The aim was to find which of 10 sheets that contain sulfur has an electron affinity of 4.90 eV to within 0.06 eV. Candidates were calculated one after another with VASP at the r2SCAN+rVV10 level. All calculations were performed on geometries previously relaxed with r2SCAN+D3(BJ).

Earlier calculations provide the band gap for every candidate. These values are given below.

| candidate | form | band gap (eV) |
|---|---|---|
| WMo3S8 | single layer | 1.808 |
| Zr2HfSnS8 | 2 layers | 1.238 |
| WMoS4 | single layer | 1.854 |
| ZrHf2TiS8 | single layer | 0.960 |
| Pt2SnS6 | 2 layers | 1.527 |
| PtSn2S6 | 2 layers | 1.705 |
| Bi2S3 | 2 layers | 1.101 |
| W2SeS3 | single layer | 1.896 |
| HfSnS4 | 2 layers | 0.625 |
| InS | 3 layers | 1.639 |

For sheets that contain sulfur, earlier results indicate that the electron affinity is mostly smaller when the band gap is larger. This relation was applied in selecting the candidates.

A value of 5.27 eV was obtained for the first candidate, Bi2S3. The value being above the target, the next candidate was Pt2SnS6, which has a larger band gap (1.527 eV). It gave 4.87 eV. Agreement within the tolerance was thereby obtained, and the search among the crystals was ended after two runs.